Using VASP 6.6.1 with HSE06, the effective hole mass was computed candidate by candidate to find which of 12 crystals that contain zinc comes to 0.45 mₑ within 0.02 mₑ.

Each candidate's minimum direct gap has been obtained in earlier calculations. The values are summarised in the following table.

| candidate | minimum direct gap (eV) |
|---|---|
| MgZnSe2 (Pmc2_1) | 2.94 |
| MgZn2BeTe4 (P3m1) | 2.59 |
| Mg2ZnCdO4 (P3m1) | 2.27 |
| ZnTe (wurtzite) | 2.19 |
| ZnS (P6_3mc) | 3.32 |
| ZnBeTe2 (Pmc2_1) | 2.72 |
| MgZnS2 (P3m1) | 3.64 |
| CsZnAs (P-6m2) | 1.13 |
| ZnO (wurtzite) | 2.47 |
| ZnHgSeS (P3m1) | 1.23 |
| ZnS (zinc blende) | 3.30 |
| HfZnN2 (R-3m) | 3.84 |

Since, for crystals that contain zinc, a larger minimum direct gap has mostly been found together with a larger effective hole mass, this trend served as a guide for the choice.

The search opens with ZnBeTe2, whose effective hole mass comes out at 0.35 mₑ. Since the value falls short, a candidate with a larger minimum direct gap comes next. That is MgZnSe2 (2.94 eV), which gives 0.44 mₑ. This crystal is therefore the one sought, and the search ends here.